Using PBEsol in Quantum ESPRESSO, we calculate the minimum direct gap of 9 crystals of space group P321 one at a time until one reaches 3.914 eV, within 0.080 eV.

As a starting point, the following table gives the mean nearest-neighbour distance of each candidate, taken from earlier calculations.

```
candidate,mean nearest-neighbour distance (Å)
CaH12Br2O6,1.19
CaH12Cl2O6,1.17
Ba3TaGa3Si2O14,1.86
CaH12I2O6,1.21
Rb3Sb2Cl9,2.76
Ba3NbGa3Si2O14,1.86
Ba3VGa3Si2O14,1.85
Cs3Sb2Cl9,2.82
SiGeO4,1.67
```

For crystals of space group P321, earlier results indicate that the minimum direct gap is mostly smaller where the mean nearest-neighbour distance is larger. This relation helps in choosing which candidate to try.

1. A first calculation on CaH12Cl2O6 yields 5.062 eV.
2. Being above the target, this result leads us to Ba3TaGa3Si2O14, which has a larger mean nearest-neighbour distance of 1.86 Å. The calculation returns 3.986 eV.

Since this result falls within the tolerance, this is the crystal that was sought, found after two runs.